The lattice parameter a of NaI (rock salt) should come to 6.39 Å (tolerance 0.03 Å). The share of Na replaced by Li is varied, and each setting is calculated with PBEsol in Quantum ESPRESSO. We can set up runs at 0, 25, 75 and 100 % and at no other setting.

At 25 % the result is 6.30 Å. Too low so far, and one run does not show which way to go. A second run at 100 % gives 5.90 Å. On a linear estimate the target lies at about 8 %. The closest setting that can be run is 0 %: 6.41 Å. That is within the tolerance of the target, so the search stops here.